Finding the share of O replaced by N that gives MgO (wurtzite) the wanted lattice parameter a

This search looks for the share of O replaced by N that gives MgO (wurtzite) a lattice parameter a of 3.3318 Å, within 0.0010 Å. All runs use PBE in the unnamed plane-wave code. Runs can only be done at the following settings: 0, 2.78, 4.17 and 6.25 %.

The first result, at 6.25 %, is 3.3418 Å. With the first run at one end of the range and its value too high, the remaining choices all lie on one side. Running 4.17 % gives 3.3323 Å. The target of 3.3318 Å is met within the tolerance, and the search ends here.